The aim is to find, among 10 crystals that contain tungsten, one with a volume per atom of 14.51 Å³ within 0.30 Å³. Candidates are calculated one after the other with PET-MAD-S 1.6+D3(BJ) in UPET 0.3.1.

The known mean atomic mass of the candidates is as follows.

```
candidate     structure  mean atomic mass (u)
W3MoS8             Pmm2                  75.3
WSi2             P6_222                  80.0
W2SeS3               Cm                  90.5
W2Se3S            P-6m2                 106.1
Sr2CaWO6          Fm-3m                  49.5
W2TeSe3            C2/m                 122.0
AlInAg2W4O16         P2                  56.2
TaVW2O11            R3m                  51.7
WMoTe2S2             Cm                  99.9
WS2            P6_3/mmc                  82.7
```

Earlier results for crystals that contain tungsten show that those with a higher mean atomic mass mostly have a larger volume per atom. This trend guides the choice of candidates.

1. The first candidate is W2TeSe3, with a volume per atom of 21.93 Å³.
2. Being above the target, this calls for a lower mean atomic mass. W3MoS8, at 75.3 u, gives 17.92 Å³.
3. This lies above the target. With its lower mean atomic mass of 51.7 u, TaVW2O11 is calculated next and gives 14.53 Å³.

This crystal meets the target of 14.51 Å³ within the tolerance, and the search stops.